Among 8 crystals that contain gallium, one is sought whose minimum direct gap lies within 0.060 eV of 5.110 eV. The minimum direct gap is obtained candidate by candidate from PBEsol+SOC calculations in GPAW. Before these calculations, the structures were relaxed with PBE. The known mean atomic masses of the candidates are as follows.

| candidate | structure | mean atomic mass (u) |
|---|---|---|
| KGaF4 | I-4m2 | 30.80 |
| ScGaN2 | P3m1 | 35.67 |
| GaP | R-3m | 50.35 |
| GaP | zinc blende | 50.35 |
| ScGaN2 | R-3m | 35.67 |
| YGaN2 | P3m1 | 46.66 |
| Al2GaInP4 | P-42m | 45.30 |
| Ga3AsP2 | Imm2 | 57.67 |

In earlier results for crystals that contain gallium, those with a higher mean atomic mass have mostly shown a smaller minimum direct gap. The search makes use of this. The first candidate is Al2GaInP4, with a minimum direct gap of 1.463 eV. The value lies below the target, so KGaF4, whose mean atomic mass of 30.80 u is lower, is calculated next, giving 5.138 eV. As the value meets the target of 5.110 eV within the tolerance, the search ends with this crystal.